**Matching a target Fermi velocity in AlCuAgPt (Pmmm) by varying the strain along [001] under uniaxial stress**

The task is set for AlCuAgPt (Pmmm). At which strain along [001] under uniaxial stress does its Fermi velocity come to 7.039 ×10⁵ m/s, within 0.008 ×10⁵ m/s? Calculations with PBE in GPAW are used to answer this. Only the settings 0, +1.2, +2.4 and +3.6 % are available for runs.

First, 0 % is tried. It gives 6.946 ×10⁵ m/s. Too low a value was returned by the first run. That run had been made at an extreme setting. For this reason the remaining candidates all lie on one side, and +1.2 % is taken next. The result is 7.039 ×10⁵ m/s. The target of 7.039 ×10⁵ m/s is therefore reached within the tolerance. The search stops here.